Picking one of the crystals that contain aluminium by its estimated Vickers hardness

Which of these 12 crystals that contain aluminium has an estimated Vickers hardness of 5.2 GPa, within 0.3 GPa? To answer that, the candidates were calculated one at a time with PET-MAD-S 1.6+D3(BJ) in UPET 0.3.1.

Earlier calculations give the formation energy for every candidate, listed here:

| candidate | structure | formation energy (eV/atom) |
|---|---|---|
| Al5As3P2 | I-4m2 | -0.64 |
| Al3AsP2 | Cm | -0.67 |
| AlGa2Sb2As | Imm2 | -0.29 |
| Al2PN | P3m1 | -0.86 |
| AlGa2P3 | P3m1 | -0.59 |
| Al2B3As5 | Cm | -0.13 |
| Al3Ga3Sb3AsP2 | P31m | -0.35 |
| Al4GaAs5 | Imm2 | -0.57 |
| AlGa4Sb5 | I-4 | -0.21 |
| AlGa2N3 | P3m1 | -1.04 |
| AlIn3SbAsP2 | Pmm2 | -0.35 |
| AlGaIn6Sb6P2 | Imm2 | -0.22 |

The choice is guided by earlier results for crystals that contain aluminium: in those, a higher formation energy mostly came with a lower estimated Vickers hardness. Starting with Al4GaAs5, the calculated estimated Vickers hardness is 6.1 GPa. Too high, so the next choice is a crystal whose formation energy is higher. That is Al3Ga3Sb3AsP2, at -0.35 eV/atom, and it comes out at 5.3 GPa. This crystal is the answer, since its result is within the tolerance of the target.